This page records a search among 9 crystals that contain magnesium for a band gap of 1.15 eV, within 0.10 eV. Each candidate is calculated in turn with PBEsol in VASP 6.6.1. The crystal structures had been relaxed with PBE before these calculations. The table below gives the known mean atomic mass of every candidate.

| candidate | structure | mean atomic mass (u) |
|---|---|---|
| Mg4SiSn3N8 | P3m1 | 37.1 |
| MgZn2S3 | P3m1 | 41.9 |
| Mg4Sb2O9 | P-3c1 | 32.3 |
| Mg4ZnO5 | R-3m | 24.3 |
| MgZnSi2O6 | R3 | 24.2 |
| MgTi11Si8 | P4/m | 38.8 |
| MgZn2O3 | P3m1 | 33.8 |
| MgZn2Se3 | P3m1 | 65.3 |
| MgZn2Te3 | P3m1 | 89.6 |

For crystals that contain magnesium, earlier results indicate that the band gap is mostly smaller when the mean atomic mass is higher. This trend was applied when selecting candidates.

A first calculation for MgZn2Se3 yields 1.31 eV. Too high a value is found, so the search moves to a higher mean atomic mass. For MgZn2Te3, with 89.6 u, 1.18 eV is obtained. This crystal is therefore the one that was sought, and the search ends after two runs.